We now ask which of 9 crystals of space group R-3c has a formation energy of -2.25 eV/atom, within 0.07 eV/atom, calculating the formation energy for one candidate at a time with r2SCAN in the unnamed plane-wave code.

Earlier calculations provide the volume per atom for each of the candidates, and we collect these values in the table that follows.

| candidate | volume per atom (Å³) |
|---|---|
| Zr3S | 21.819 |
| Ag2Cl3 | 22.873 |
| Ag2Br3 | 26.445 |
| ScAlO3 | 9.416 |
| Zr3N | 18.248 |
| Ag2I3 | 32.274 |
| LiOsO3 | 9.771 |
| TaCuO3 | 11.002 |
| Ag2F3 | 15.194 |

Within crystals of space group R-3c, earlier results show that a higher formation energy is mostly found together with a larger volume per atom, and we let this guide the choice.

The search opens with Zr3N, whose calculated formation energy is -1.03 eV/atom. This is too high, so a crystal with a smaller volume per atom is chosen next: ScAlO3, with a volume per atom of 9.416 Å³. It gives -3.48 eV/atom. A straight line through the last two results puts the target at a volume per atom of about 13.850 Å³. Of the crystals left, Ag2F3 comes nearest, with 15.194 Å³, and it gives -1.20 eV/atom. If we draw a straight line through the last two results, the target falls at a volume per atom of roughly 12.533 Å³. The closest remaining candidate is TaCuO3, at 11.002 Å³, which yields -2.23 eV/atom. That falls within the tolerance, so the search ends here with this crystal after four runs.